### Search among crystals of space group P2 that contain chlorine for a given lattice parameter c

Target lattice parameter c: 6.20 Å, within 0.02 Å. Candidates: 8 crystals of space group P2 that contain chlorine. Calculated one by one, PET-OMat-S+D3(BJ), UPET 0.3.1.

Each candidate's mean atomic mass is already available. Here it is.

```
candidate	mean atomic mass (u)
TaInCl8	57.94
TaAlCl8	49.15
YTaCl8	55.35
TaBiCl8	67.35
TaAsCl8	53.95
HfTiCl8	51.00
TaGaCl8	53.43
TaSbCl8	58.63
```

We pick using a trend seen before in crystals of space group P2 that contain chlorine. Those with a higher mean atomic mass mostly have a larger lattice parameter c. The trend is not assumed beyond crystals of space group P2 that contain chlorine.

1. Began with TaSbCl8, which gives 6.61 Å.
2. The value is too high. With a lower mean atomic mass of 49.15 u, TaAlCl8 is next and gives 6.07 Å.
3. From the last two results, a straight line points to a mean atomic mass of about 51.43 u. Ran HfTiCl8 (51.00 u): 6.20 Å.

This is the one. We stop here.